### Selecting from crystals of space group C2/m by effective electron mass

The task is to find which of 13 crystals of space group C2/m has an effective electron mass of 0.254 mₑ, within 0.020 mₑ. The effective electron mass is calculated for one candidate at a time, with PBE in Quantum ESPRESSO.

Earlier calculations give the band gap for every candidate. They are listed below.

| candidate | band gap (eV) |
|---|---|
| K4LiInF8 | 4.08 |
| MgSnC2N4 | 0.53 |
| Al4GeO8 | 3.72 |
| Sc2Ga2SiO8 | 3.04 |
| Mg8ZnCdO10 | 2.64 |
| Li3SbAs2O6 | 0.61 |
| Sc7InN8 | 0.48 |
| K4LiAlF8 | 5.73 |
| Al2Ga2SnO8 | 2.50 |
| Ga2In2SiO8 | 1.60 |
| MgMoPb2O6 | 1.44 |
| Sc10GaInN12 | 0.47 |
| K4LiGaF8 | 4.71 |

The choice of candidates is guided by earlier results. For crystals of space group C2/m, those with a larger band gap mostly have a larger effective electron mass. The search starts with Al2Ga2SnO8. The result is 0.319 mₑ. The value is above the target. The next candidate should have a smaller band gap. Ga2In2SiO8 has 1.60 eV, and it gives 0.257 mₑ. The result matches the target of 0.254 mₑ within the tolerance. The search ends with this crystal.